The target is a minimum direct gap of 5.87 eV for KF (rock salt), within 0.02 eV. The setting to vary is biaxial strain in the (001) plane. Each run uses PW91 in SIESTA. The settings at which a calculation may be performed are restricted to -1.5, 0, +1.5 and +3 %.

A first calculation at 0 % gives 6.05 eV. This is too high. One run does not show which way to go. So the second run is at +1.5 %. It gives 5.92 eV.

The value moved toward the target. It did not reach it. A run at +3 %, further in the same direction, gives 5.80 eV. No setting meets the target of 5.87 eV. The target lies between the results for +1.5 % and +3 %. These two settings are neighbours. Neither result is within the tolerance. The closest is +1.5 %, at 5.92 eV. A straight line between the two results reaches 5.87 eV at about +2.1 %.